The biaxial strain in the (0001) plane needed for a given density of ZnSiN2 (R3m)

Here I looked for the biaxial strain in the (0001) plane that gives ZnSiN2 (R3m) a density of 4.85 g/cm³, allowing a deviation of 0.01 g/cm³. All runs used PBE+D3(BJ) in Quantum ESPRESSO 7.5. Keep in mind that we can only run the calculations at -1.5, -0.75, 0, +0.75 and +1.5 %, so the answer has to be one of those settings.

A first run at 0 % gives 4.79 g/cm³. The current result is too low, and stretching a crystal usually lowers its density. Putting those two together, the next setting to try was -1.5 %. It gave 4.90 g/cm³. If the value changed linearly, the target would be reached near -0.82 %. So the next run is at -0.75 %, the nearest setting available, giving 4.85 g/cm³. This is close enough to the target of 4.85 g/cm³, and the search ends after three runs.